Reaching a chosen lattice parameter a in CaLiAlAg (F-43m) by adjusting the pressure

The target is a lattice parameter a of 6.5647 Å (within 0.0200 Å) for CaLiAlAg (F-43m). Calculations with PBEsol in GPAW locate the required pressure. Runs are available at 0, 2.5, 5, 7.5 and 10 GPa and at no intermediate values.

Starting from 0 GPa, the result is 6.7632 Å.

At this stage the result is too high. It is known that pressure usually shortens the lattice parameters. The search therefore moves to 2.5 GPa, which yields 6.6569 Å.

From a straight line through the two latest results, the target lies near 4.7 GPa. We use 5 GPa, the closest setting, and obtain 6.5694 Å.

Since this matches the target of 6.5647 Å within the tolerance, no further runs are needed.

The table below collects every run reported here, ordered as carried out.

| pressure (GPa) | a (Å) |
|---|---|
| 0 | 6.7632 |
| 2.5 | 6.6569 |
| 5 | 6.5694 |